This section searches 11 crystals that contain gallium for a crystal with an effective hole mass of 0.21 mₑ, allowing a deviation of 0.02 mₑ. Calculations with PBE in VASP are carried out for one candidate after another.

For each candidate, the minimum direct gap has already been calculated. These values are given in the table that follows.

| candidate | minimum direct gap (eV) |
|---|---|
| YScGaN3 (Pm) | 1.12 |
| Ga5As4P (I-4m2) | 0.40 |
| AlGa4InN6 (Cm) | 1.53 |
| Ga3InP4 (R3m) | 0.87 |
| AlGa5N6 (Cm) | 2.06 |
| Sc3GaInN5 (R3m) | 1.75 |
| AlGa3P4 (R3m) | 1.67 |
| ScGaInN3 (C2/c) | 1.55 |
| Al3Ga2As3P2 (R3m) | 1.02 |
| Al4Ga3BN8 (Pm) | 3.03 |
| GaAl3As4 (P-43m) | 1.15 |

For crystals that contain gallium, earlier results show a general trend: where the minimum direct gap is larger, the effective hole mass is mostly larger. This trend guides the choice.

For the first candidate, Al4Ga3BN8, the calculated effective hole mass is 0.69 mₑ. Since the result is above the target, a crystal with a smaller minimum direct gap is chosen next. This is AlGa3P4, whose minimum direct gap is 1.67 eV, and its result is 0.25 mₑ. Drawing a straight line through the two most recent results points to a minimum direct gap near 1.55 eV. Among the crystals left, ScGaInN3, at 1.55 eV, is nearest, and its result is 0.85 mₑ. With ScGaInN3, the result moves away from the target rather than toward it. The minimum direct gap is evidently not all that counts, and further candidates are needed. Because the last result is too high, the search moves to a crystal with a smaller minimum direct gap, namely Ga5As4P (0.40 eV). The result is 0.07 mₑ. From the last two results, a linear estimate puts the target at a minimum direct gap of about 0.61 eV. The best match among the remaining candidates is Ga3InP4, with 0.87 eV. It gives 0.21 mₑ. This is close enough to the target of 0.21 mₑ, and the search among the crystals ends here.